## Matching a target bulk modulus within crystals that contain hafnium

Using MACE-MPA-0 in MACE, I calculate the bulk modulus of one candidate at a time, looking among 13 crystals that contain hafnium for a value of 247.2 GPa within 8.0 GPa.

Known volumes per atom from earlier calculations, one per candidate:

```
candidate,volume per atom (Å³)
Hf3VCN3 (Amm2),11.198
Hf4ZnPbC2 (P-6m2),17.152
Zr2HfNbN4 (P-6m2),11.642
HfHgO3 (R32),15.474
ZrHfSn2O8 (Pmmm),12.850
Hf8Al2C3N3 (P-3m1),14.023
HfTiC2 (P4/nmm),11.555
HfSiSn2O8 (C2),21.969
ZrHfTiSiO8 (I-4m2),11.906
ZrHfSnPb3O9 (Cm),14.758
HfIrRu2O8 (Pmmm),11.536
Hf3Rh3Si2Ge (P-6),16.137
Zr3HfSi4O4 (I4mm),13.298
```

I rely on a trend from earlier results for crystals that contain hafnium: those whose volume per atom is larger mostly have a bulk modulus that is lower.

The first candidate is HfIrRu2O8, and its bulk modulus comes out as 219.7 GPa. Below the target, so the next candidate should have a smaller volume per atom. Hf3VCN3, at 11.198 Å³, gives 251.2 GPa. It matches the target of 247.2 GPa, and I stop after two runs.